The question addressed here was at which strain along [100] under uniaxial stress the band gap of SiGeO4 (P2_1/c) would equal 4.575 eV to within 0.006 eV. It was answered with mBJ calculations in VASP 6.6.1. The geometries used here were taken from earlier relaxations with PBE. The grid of settings comprised -1, -0.5, 0, +0.5 and +1 % only.

The initial setting was 0 %, giving 4.519 eV. As the first result lay below the target and its dependence on the setting was not yet known, the next run was made at +0.5 %. This gave 4.492 eV. According to a linear estimate based on the last two runs, the target lay at about -1.04 %. The next run was therefore made at -1 %, giving 4.579 eV. The result met the target of 4.575 eV within the tolerance, so no further runs were made.